# Which of the crystals of space group F-43m that contain oxygen has the density I am after

Target: a density of 3.1 g/cm³, within 0.2 g/cm³, among 12 crystals of space group F-43m that contain oxygen. Calculations are PBE in VASP, one candidate per run.

For each candidate I already have the mean atomic mass:

| candidate | mean atomic mass (u) |
|---|---|
| Si5O | 26 |
| Na4AlO | 22 |
| LaNb4O | 88 |
| Mg2O5 | 18 |
| Ca4AlO | 34 |
| La5O | 118 |
| La4TaO | 125 |
| AlO4 | 18 |
| Zn5O | 57 |
| NiSbO4 | 41 |
| FeBiO4 | 55 |
| MgO5 | 17 |

Earlier results for crystals of space group F-43m that contain oxygen show that those with a higher mean atomic mass mostly have a higher density. I use this to choose the next candidate. The first candidate is LaNb4O, and its density comes out as 7.0 g/cm³. To bring the value down I chose Na4AlO, whose mean atomic mass of 22 u is lower. Its result is 1.6 g/cm³. By a straight line through the last two points, the target lies at a mean atomic mass of about 40 u. Of the candidates left, NiSbO4 is closest with 41 u. It gives 6.4 g/cm³. Linear estimate: mean atomic mass about 28 u. Nearest remaining: Si5O, 26 u. Result: 3.0 g/cm³. That matches 3.1 g/cm³ within tolerance, so I have my crystal.